The question here is at which biaxial strain in the (0001) plane the in-plane stress of Sr3Hf2SnO9 (P-3m1) reaches 4.844 GPa, within 0.500 GPa. We'll answer it with PBEsol calculations in VASP. We can only run it at -1.6, -0.8, +0.8 and +1.6 %, so those are the settings to pick from.

The first run, at -1.6 %, gives -4.984 GPa. So far the result is too low. The physics helps here: more stretching needs more tensile stress. Following that, we pick +0.8 %, which comes out at 2.380 GPa. The linear estimate from the last two runs puts the target at about +1.60 %. At +1.6 %, the nearest option, we get 4.710 GPa. This result meets the target within the tolerance, and with three runs made, we're finished.